Among 10 crystals of space group Fm-3m, we search for a band gap of 4.912 eV, with a tolerance of 0.100 eV. The band gap is calculated for one candidate after another, with r2SCAN+D3(BJ)-ATM in the unnamed code. We already have the formation energy for each candidate from earlier calculations. Here they are.

```
candidate,formation energy (eV/atom)
Sr2HfSnO6,-3.099
Ba2ScTaO6,-3.549
Cs2SiF6,-3.453
K2TaNbO6,-2.881
K2TaBiO6,-2.117
Sr2NbInO6,-2.899
NaLaZr2O6,-3.361
Cs2PtBr6,-1.421
Sr2ScNbO6,-3.446
Ba2TaBiO6,-2.792
```

Among crystals of space group Fm-3m, a higher formation energy mostly goes with a smaller band gap. This is known from earlier results. It guided my choice. The first candidate is Sr2NbInO6. Its band gap comes out as 4.189 eV. The value is too low, so the next crystal needs a lower formation energy. We try Sr2HfSnO6 (−3.099 eV/atom) and get 4.927 eV. The value is close enough to 4.912 eV. This crystal is the answer.